Using PBE in GPAW, we search for the share of Hf replaced by Nb at which the mean nearest-neighbour distance of ZrHfZn2 (P4mm) equals 2.7852 Å, give or take 0.0020 Å. Calculations are available only at 0, 33.3, 66.7 and 100 %, so the answer has to be one of these settings.

The first run, at 66.7 %, gives 2.7761 Å. This is too low, and a single run does not tell us which way to move, so a second run is made at 33.3 %. It gives 2.7866 Å. That settles it: 33.3 % gives 2.7866 Å, close enough to 2.7852 Å. If we interpolate between the runs, we find that precisely 2.7852 Å corresponds to about 37.8 %.